This section describes a search for the number of layers at which the calculated ionisation energy of MoSe2 (P6_3/mmc) equals 5.41 eV within 0.01 eV. All runs used HSE06@PBE as implemented in GPAW. The atomic positions and cell parameters used were those obtained from a previous r2SCAN+D3(BJ) relaxation. Runs are available at 1, 2, 3 and 5 layers and at no other settings.

A calculation at 2 layers gives a value of 5.28 eV. The value falls short of the target. To establish the direction of change, we ran a second calculation at 3 layers, which yields 5.16 eV. This moves away from the target. Going in the opposite direction to 1 layer yields 5.41 eV. With the target of 5.41 eV now matched within the tolerance, the search ends after three runs.

The following table gives every run mentioned above, in the sequence in which the runs were carried out.

| layers | ionisation energy (eV) |
|---|---|
| 2 | 5.28 |
| 3 | 5.16 |
| 1 | 5.41 |